Thickness of a film with (001) faces as a handle on the mean nearest-neighbour distance of ZrC (rock salt)

The question is at which thickness of a film with (001) faces the mean nearest-neighbour distance of ZrC (rock salt) reaches 2.283 Å, within 0.002 Å. I answered it with PBEsol calculations in Quantum ESPRESSO. Keep in mind that runs are only possible at 4.7, 9.3, 14 and 18.7 Å, so the answer has to be one of those settings.

First run: 4.7 Å, giving 2.196 Å. Since the first run used an extreme setting and its value was too low, the search can only move one way from there. The next run, with 14 Å, gave 2.288 Å.

With the target bracketed by 4.7 Å and 14 Å, the next setting is 9.3 Å, between them. That gives 2.284 Å. That's within the tolerance, so the search is done.

For reference, this table lists every run from above in the order they were done.

\begin{tabular}{lr}
\hline
thickness (Å) & mean nearest-neighbour distance (Å) \\
\hline
4.7 & 2.196 \\
14 & 2.288 \\
9.3 & 2.284 \\
\hline
\end{tabular}